## The c-axis lattice thermal conductivity at 300 K of MgF2 (rutile) as a function of shear strain between [001] and [110]

The goal is a c-axis lattice thermal conductivity at 300 K of 26.93 W/(m K) for MgF2 (rutile), within 0.03 W/(m K). We vary the shear strain between [001] and [110] and calculate with PBEsol in VASP 6.6.1. Calculations are available only at 0, +1.5, +3 and +4.5 %.

Run one uses 0 % and gives 27.02 W/(m K).

The search began at an end of the available settings. That result exceeds the target. The next candidate is +1.5 %, on the only side left. It yields 26.87 W/(m K). Between the neighbouring settings 0 % and +1.5 %, the result passes through the target of 26.93 W/(m K). Neither setting is within the tolerance. The nearest result is 26.87 W/(m K) at +1.5 %. By linear interpolation, the target would be reached at about +0.9 %.